Among 14 crystals that contain yttrium, one with a Debye temperature of 253.99 K, within 10.00 K, is sought. Candidates are calculated one at a time with SevenNet-0 in SevenNet. Earlier calculations provide the mean nearest-neighbour distance of every candidate, listed below.

```
candidate          mean nearest-neighbour distance (Å)
Y2ScBiO6 (R3)                                    2.195
Na3Y3Se2S4 (P-1)                                 2.810
LaLuY2O6 (P3m1)                                  2.308
La3Y3Nb2O14 (Pm)                                 2.132
Y2TaAs3O (Immm)                                  2.477
Y3InN4 (R-3m)                                    2.426
SrY2B2O7 (R32)                                   1.653
NaYF4 (R-3m)                                     2.281
LaY2AlO6 (Cmc2_1)                                2.019
YAgSO (R3m)                                      2.447
YAl4Ga4InN10 (Pm)                                2.101
YInO3 (R32)                                      2.206
LaYSc2O6 (Pmn2_1)                                2.154
Y3ScZrHfO10 (Cm)                                 2.120
```

The choice is guided by earlier results for crystals that contain yttrium: where the mean nearest-neighbour distance is larger, the Debye temperature is mostly lower.

Starting with La3Y3Nb2O14 gives 456.24 K. The result is too high, so Y2TaAs3O follows, with a larger mean nearest-neighbour distance of 2.477 Å. It yields 253.20 K. The value falls inside the tolerance, so the search stops with this crystal.